# The lattice parameter c of Li4BrCl3 (R-3m) as a function of pressure

At what pressure is the lattice parameter c of Li4BrCl3 (R-3m) equal to 35.5283 Å, within 0.1000 Å? We settle this with PET-OMat-S calculations in UPET 0.3.1. Only the settings 0, 2, 4 and 8 GPa can actually be computed here.

Our first calculation is at 0 GPa, and it gives 36.2738 Å. We are too high at the moment. Recall that pressure usually shortens the lattice parameters. Following that, we try 2 GPa next, which gives 35.5465 Å. This is within the tolerance, and no further runs are needed.